The task was to identify which of 17 crystals that contain gallium has an electronic permittivity of 3.406 within 0.200. The electronic permittivity was computed successively for individual candidates with r2SCAN in the unnamed plane-wave code. The following table gives the band gap of the candidates, taken from earlier calculations.

\begin{tabular}{lrr}
\hline
candidate & structure & band gap (eV) \\
\hline
Mg2GaAuS4 & I-42m & 1.9 \\
GaAg2BSe2S2 & C2 & 1.7 \\
GaP & zinc blende & 1.8 \\
AlGaO3 & R3c & 4.8 \\
Ga4Te2SeS3 & Cm & 2.4 \\
MgGa2Te2Se2 & C2 & 2.0 \\
Sc2GaN3 & Cmc2\_1 & 1.4 \\
Al3GaO6 & R-3 & 5.7 \\
Be2GaCuS4 & I-42m & 2.5 \\
GaIn3O6 & R3 & 2.0 \\
ScAlGa2N4 & P-42m & 3.0 \\
Al5GaAs3P3 & P3m1 & 1.7 \\
ScGaO3 & Cm & 3.5 \\
YGa2BN4 & P3m1 & 2.1 \\
GaP & wurtzite & 1.7 \\
ScGaSiGeO7 & P1 & 4.6 \\
AlGaAg2S4 & I-4 & 2.0 \\
\hline
\end{tabular}

Among crystals that contain gallium, a larger band gap has mostly been found together with a lower electronic permittivity in earlier results, and the selection of candidates was guided accordingly.

The calculation for YGa2BN4, taken first, gives 6.624. With the value above the target, the search moved to ScGaSiGeO7, a crystal with a larger band gap (4.6 eV), which gives 3.445. The result lies within the tolerance, and this crystal is therefore the one sought.